Calculations with PBEsol in the unnamed plane-wave code are used to determine the biaxial strain in the (001) plane at which Al7GaAs8 (P-4m2) attains a band gap of 1.02 eV, to within 0.02 eV. Runs are possible at no settings other than 0, +1, +2 and +3 %, so the question can be answered only to within the spacing of this set.

We begin at 0 %, where the calculation gives 1.33 eV. The search began at an end of the available settings, where the result proved too high. With every remaining option on the opposite side, the natural next step was +1 %, and it produced 1.22 eV.

On a linear estimate based on the last two runs the target lies at roughly +2.8 %. Of the settings available, +3 % comes closest, and there the result is 1.03 eV. That is close enough to 1.02 eV, so no further run is needed.